The task: find the strain along [001] under uniaxial stress that gives WO3 (ReO3 type) a volume per atom of 13.805 Å³, within 0.020 Å³. We calculate with rev-vdW-DF2 in CP2K. We restrict the search to the settings we can compute, which are -2, -1, 0, +1 and +2 %.

At 0 % the calculation gives 13.727 Å³. Our current result is too low. Because stretching a crystal usually gives it more volume, we choose +2 % next. That run gives 13.967 Å³. The linear estimate from the last two runs is about +0.6 %. The nearest setting we can use is +1 %. The result is 13.847 Å³. No setting meets the target of 13.805 Å³. The settings 0 % and +1 % are neighbours, and the target lies between their results. Neither result falls within the tolerance. The closest is +1 %, with 13.847 Å³. A straight line between the two results reaches 13.805 Å³ at about +0.6 %.

The table lists every run above in the order it was made.

```
strain (%),volume per atom (Å³)
0,13.727
2,13.967
1,13.847
```